Search over strain along [100] under uniaxial stress for a chosen minimum direct gap of LaSO (Cmce)

Target for LaSO (Cmce): a minimum direct gap of 4.09 eV, within 0.01 eV. I vary the strain along [100] under uniaxial stress and calculate each setting with r2SCAN0 in the unnamed plane-wave code. The structures were relaxed beforehand with PBEsol, not with the method used here. The settings available to me are -1.5, -0.75, 0, +0.75 and +1.5 %, and no others.

Starting point: 0 %, giving 4.11 eV. Too high, and the direction is unknown after one run. Second run at +1.5 %: 3.99 eV. With the target between the values at 0 % and +1.5 %, I pick +0.75 % between them. It gives 4.09 eV. That is inside the tolerance, and I need no further runs.